Among 11 crystals of space group Pm, one is sought whose band gap lies within 0.1 eV of 1.7 eV. Candidates are calculated one after the other, using vdW-DF in SIESTA. PBEsol was used for the preceding structure relaxation.

For all candidates, the mean atomic mass is known in advance. It is listed here.

```
candidate,mean atomic mass (u)
AlGa2BN4,29.2
Al2Co5Cu3,53.9
ScGa2BN4,31.4
LaLuY2O6,58.8
Nb3Pd4WSi4,83.4
Si3GeSn2N8,36.2
V2Pd3PtGe2,95.2
Pd3PtGe2Sn2,112.1
Hf3PtSi4,105.4
HfSi3GeSnN8,40.4
GeSnTe2,111.6
```

For crystals of space group Pm, the band gap mostly falls as the mean atomic mass rises. Earlier results show this. The choice of the next candidate follows it.

Si3GeSn2N8 is calculated first. It gives 2.2 eV.

This is too high. A crystal with a higher mean atomic mass is next: HfSi3GeSnN8, with 40.4 u. It gives 2.1 eV.

The result is above the target. The next candidate should have a higher mean atomic mass. Al2Co5Cu3, at 53.9 u, gives 0.0 eV.

This search ends with no crystal found. It used three runs. The wanted mean atomic mass is expected between 40.4 u and 53.9 u, based on the results and the search rule. The candidates not yet computed all fall outside that range. The best result is 2.1 eV, obtained for HfSi3GeSnN8.